In this exercise, we search 9 crystals that contain zinc for one with a minimum direct gap of 3.19 eV, to within 0.07 eV. Each candidate is calculated separately with MS-B86bl in VASP. The crystal structures had been relaxed with r2SCAN before these calculations.

Each candidate comes with a known mean atomic mass, shown in this table.

```
candidate  structure  mean atomic mass (u)
MgZnO2          Pmmn                  30.4
InGaZnO4         R3m                  44.8
TiZnBr6          R-3                  74.1
ZnS              R3m                  48.7
ZnSe             R3m                  72.2
TiZnCl6          R-3                  40.7
ZnTe             R3m                  96.5
ZnO              R3m                  40.7
TiZnF6           R-3                  28.4
```

To choose the next candidate, we use a trend seen in earlier results for crystals that contain zinc: those with a higher mean atomic mass mostly have a smaller minimum direct gap. The first candidate is ZnS, and its minimum direct gap comes out as 2.63 eV. We need a higher result, which points to a lower mean atomic mass. TiZnCl6, with 40.7 u, gives 2.27 eV. The result for TiZnCl6 moved away from the target, against the rule of thumb. So the mean atomic mass is not all that counts. We continue the search. Since we are below the target, we move to a lower mean atomic mass and try TiZnF6, with a mean atomic mass of 28.4 u. This gives 4.50 eV. The value is too high, so we choose MgZnO2, which has a higher mean atomic mass of 30.4 u. The calculation gives 3.20 eV. This is within the tolerance, so this crystal is the one we were looking for.